To find the biaxial strain in the (001) plane that gives Ta3Nb2N5 (Amm2) a density of 12.447 g/cm³ (within 0.020 g/cm³), I ran the unnamed code with r2SCAN at several settings. We can only run it at -1, -0.5, 0, +0.5 and +1 %.

The first run, at 0 %, gave 12.270 g/cm³.

The value is too low. From physics, stretching a crystal usually lowers its density. So the next run uses -1 %. The result is 12.450 g/cm³.

This lies within the tolerance of the target. The search took two runs.

Interpolating between runs, exactly 12.447 g/cm³ would be reached at about -0.983 %.